Target: a density of 5.222 g/cm³ for SnGeSiC (Cm), within 0.007 g/cm³. I vary the biaxial strain in the (001) plane and calculate with PET-MAD-S 1.6, using UPET 0.3.1. My choice is limited to -0.75, 0, +0.75 and +1.5 %.

At 0 % the result is 5.262 g/cm³. I need to correct a value that is too high. Given that stretching a crystal usually lowers its density, the setting to try is +0.75 %. It yields 5.220 g/cm³.

That is within the tolerance, so I stop here. An interpolation between runs puts 5.222 g/cm³ at about +0.714 %.